The task is to find the pressure giving LaLuMgO4 (I4mm) a density of 8.131 g/cm³, to within 0.030 g/cm³. Runs are done with r2SCAN in VASP. The available settings are limited to 0, 3, 6, 9 and 12 GPa.

We start at 0 GPa and obtain 7.602 g/cm³.

So far the result is too low, and pressure raises the density. The search therefore moves to 3 GPa, giving 7.746 g/cm³.

A straight line through the last two results meets the target at about 11.0 GPa, so we run at the nearest available setting, 12 GPa, and get 8.127 g/cm³.

The target, 8.131 g/cm³, is met within tolerance. Search complete.